At which biaxial strain in the (0001) plane does K2TaNbO6 (R3m) reach a band gap of 2.083 eV, within 0.005 eV? We settle this with PBEsol calculations done in FLEUR MaX-R8.1. We did not relax the structures with the same method. They had been relaxed with LDA before these calculations. We can run the calculation at -2.25, -1.5, -0.75 and 0 %, but not at settings between these values.

A first run at −0.75 % yields 2.141 eV.

The value is above the target. With only one point we cannot yet see the direction, so the next run was at −2.25 %, giving 2.086 eV.

That result falls inside the tolerance, and the search ends after two runs.